Finding the pressure that sets the volume per atom of AlRu2Mo (Heusler)

We look for the pressure at which AlRu2Mo (Heusler) has a volume per atom of 13.758 Å³. A deviation of up to 0.020 Å³ is accepted. Each run is a PET-OMat-S calculation with UPET 0.3.1. Only the settings 0, 3, 6 and 9 GPa are available for runs.

We start at 0 GPa. The result is 14.249 Å³. So far the result is too high. From physics, pressure lowers the volume per atom. The next setting is chosen on the side this points to. 3 GPa gives 14.074 Å³.

A straight line through the last two points hits the target near 8.4 GPa. Running at 9 GPa, the closest setting, gives 13.760 Å³. We have our setting. 9 GPa yields 13.760 Å³, within range of 13.758 Å³, after three runs.